The question is at which share of Zn replaced by Mg the lattice parameter a of ZnSe (wurtzite) reaches 3.978 Å, within 0.010 Å. It is answered by calculations with PBEsol in ABINIT 10.8.3. At settings other than 0, 25, 50, 75 and 100 %, no runs could be done.

At 50 %, the first calculation yields 4.085 Å. The result exceeds the target, and one run alone does not show which way the setting should change. A second run at 100 % gives 4.223 Å. Drawing a straight line through the two most recent results gives an estimate of about 11 %. At the nearest available setting, 0 %, the value is 3.979 Å. The result therefore agrees with the target of 3.978 Å within the tolerance, and no further run is needed.